# The mean nearest-neighbour distance of MgTe2 (Pa-3) as a function of biaxial strain in the (111) plane

We seek the biaxial strain in the (111) plane that brings the mean nearest-neighbour distance of MgTe2 (Pa-3) to 2.8089 Å. The tolerance is 0.0010 Å. Calculations use PBEsol in VASP. Calculations are available only at -1.5, 0, +1.5 and +3 %.

The search begins at 0 %, with a result of 2.8220 Å. So far the value is too high. The next setting is −1.5 %, chosen because stretching a crystal usually moves its atoms apart. It gives 2.8084 Å. The target is reached within the tolerance. In total, two runs were made. Interpolated, the setting for exactly 2.8089 Å is about −1.44 %.